I now ask what biaxial strain in the (001) plane brings the volume per atom of CoNiSi4 (P4/mmm) to 13.329 Å³, allowing a tolerance of 0.010 Å³. To find out, I carried out a series of MACE-MPA-0 calculations in MACE 0.3.16. The available data are limited to the settings -1, 0, +1 and +2 %.

I started the search at -1 %, where the value comes out as 13.052 Å³. The search has so far produced a value that is too low. As stretching a crystal usually gives it more volume, the setting to try next is +1 %. Its result is 13.226 Å³. A linear estimate from the last two results places the target near +2.2 %. I therefore ran at +2 %, the closest setting available, which gives 13.325 Å³. With this result inside the tolerance, no further runs are needed. The search took three runs.